Screening crystals of 5 elements for a set value of effective electron mass

We look for a crystal among 12 crystals of 5 elements with an effective electron mass of 0.70 mₑ, to within 0.01 mₑ. Each run covers one candidate, with r2SCAN in VASP. The band gap of each candidate is known from earlier calculations:

```
candidate            band gap (eV)
Mg2ZnCd2HgO6 (Cm)              0.6
ZnAg2SiSO3 (Pc)                1.3
CdHg3Pb2Te4Se2 (Cm)            0.8
RbZn2BCl2O3 (R32)              4.4
Li2AlGaTeSe3 (P1)              2.7
ZnCd3TeSe2S (Pm)               0.9
GeP2H5CI3 (Amm2)               1.1
AlGaTeSeS (Cc)                 2.3
Al7InSb3As2P3 (Pm)             0.8
CaZrTiPbO6 (F-43m)             3.0
MgZnIn2Si2N6 (P1)              2.3
Zn2Cd2TeSeS2 (Amm2)            1.1
```

Among crystals of 5 elements, a larger band gap has mostly gone with a larger effective electron mass in earlier results, and the choice follows this.

CdHg3Pb2Te4Se2 comes first and gives 0.24 mₑ. This is too low, so next is a crystal with a larger band gap: CaZrTiPbO6, with 3.0 eV. It gives 0.70 mₑ. With the target, 0.70 mₑ, met, this is the crystal sought. The search ends after two runs.